Using r2SCAN in VASP, we determined the biaxial strain in the (11-20) plane required for the phonon-limited hole mobility at 300 K normal to the strained plane of AlN (wurtzite) to equal 32 cm²/(V s) within 1 cm²/(V s). The mobility also draws on other calculations: HSE06 bands from VASP, and GGA electron–phonon couplings from Quantum ESPRESSO. Runs are available at -2.4, -1.6, -0.8 and 0 % and at no other settings.

The first calculation, at 0 %, gave 28 cm²/(V s). An extreme setting was used for the first run, and its value fell short of the target. The remaining candidates therefore all lay to one side of it. Moving to −0.8 % gave 32 cm²/(V s). With 32 cm²/(V s) at −0.8 %, the target was met. In total, two runs were required.